The question is at which biaxial strain in the (001) plane the density of Hg6Te3SeS2 (Cm) reaches 7.800 g/cm³. A tolerance of 0.009 g/cm³ is allowed. Calculations with MACE-MPA-0+D3(BJ) in MACE answer it. We can run the calculation at -2, -1, 0, +1 and +2 %, and at no other setting.

A run at 0 % comes first. It returns 7.690 g/cm³.

The value so far is too low. We know that stretching a crystal usually lowers its density. The next setting is therefore −2 %. It gives 7.798 g/cm³.

This is within the tolerance. The search ends.